I want to know at what biaxial strain in the (110) plane the Fermi velocity of TiCrN2 (P4/mmm) comes to 4.77 ×10⁵ m/s, within 0.02 ×10⁵ m/s, and I determine this from PBEsol calculations run in FLEUR MaX-R8.1. My runs are limited to -2.4, -1.2, 0, +1.2 and +2.4 %.

A first calculation at 0 % yields 4.93 ×10⁵ m/s. The value is above the target. With only one point I cannot tell which way to move, so I ran a second calculation at -2.4 %, which gives 4.58 ×10⁵ m/s. The straight line through the last two results meets the target at about -1.1 %. At -1.2 %, the closest setting, the result is 4.76 ×10⁵ m/s. That is within tolerance, so I stopped there.